Here the search is over 11 crystals that contain cadmium for a band gap of 2.062 eV, allowing 0.100 eV. The calculations are done one at a time with TASK in VASP. The atomic positions and cell shapes were taken from a prior r2SCAN relaxation. For each candidate, the known mean atomic mass is given in the following table.

\begin{tabular}{lrr}
\hline
candidate & structure & mean atomic mass (u) \\
\hline
CdS & zinc blende & 72.2 \\
CdO2 & Pa-3 & 48.1 \\
CdSiSbAs & I2\_12\_12\_1 & 84.3 \\
Cd3HgSe4 & Cm & 106.7 \\
ZnCdHgS3 & Imm2 & 79.1 \\
HgCdSe2 & Cm & 117.7 \\
CdSiP2 & I-42d & 50.6 \\
MgCd2Se3 & Cc & 81.0 \\
CdSe & wurtzite & 95.7 \\
CdCu2SnSe4 & Ama2 & 84.3 \\
CdSnSb2 & Pmn2\_1 & 118.7 \\
\hline
\end{tabular}

To choose the next candidate, it helps that for crystals that contain cadmium a higher mean atomic mass has mostly gone with a smaller band gap in earlier results.

I started with HgCdSe2, whose band gap comes out as 0.756 eV. The value is below the target. A crystal with a lower mean atomic mass is needed, so I took CdSiSbAs (mean atomic mass of 84.3 u), and it gives 1.024 eV. That falls short, so the next candidate is CdSiP2, with a lower mean atomic mass of 50.6 u. Its result is 2.104 eV. That is within tolerance, so this crystal is the answer to the search.